Crystals that contain germanium: selecting by elastic constant C33

We search 12 crystals that contain germanium for an elastic constant C33 of 119.2 GPa, within 10.0 GPa. The calculations use PET-MAD-S 1.6+D3(BJ) in UPET. One candidate is done at a time.

Each candidate has a known mean nearest-neighbour distance from earlier work. The values are these:

| candidate | structure | mean nearest-neighbour distance (Å) |
|---|---|---|
| ZnGeS3 | R3c | 2.33 |
| ZnGePbSe4 | I-4 | 2.47 |
| Si4GeC5 | I-4m2 | 1.89 |
| HfGeSeS3 | P3m1 | 2.50 |
| MgGeN2 | R-3m | 2.06 |
| GeSnSe3S | P3m1 | 2.59 |
| GeSnTe4 | I-4 | 2.62 |
| Ti2PdPtSiGe | P-4m2 | 2.53 |
| GaTlGe2Te2 | R3m | 2.60 |
| Ge4SeS7 | P3m1 | 2.42 |
| SrLi2HfGe2 | P-62m | 2.74 |
| CdGeAs2 | I-42d | 2.48 |

Earlier data on crystals that contain germanium help here. Those with a larger mean nearest-neighbour distance tend to have a lower elastic constant C33. So the mean nearest-neighbour distance points to the next candidate. The search begins with GaTlGe2Te2, whose elastic constant C33 is 48.0 GPa. Since the result is too low, the next candidate has a smaller mean nearest-neighbour distance. This is CdGeAs2, with 2.48 Å. Its result: 80.3 GPa. Draw a straight line through the last two results. The target falls at a mean nearest-neighbour distance of roughly 2.34 Å. Next: ZnGeS3, with 2.33 Å. It gives 128.7 GPa. The tolerance is met, so this is the crystal we wanted.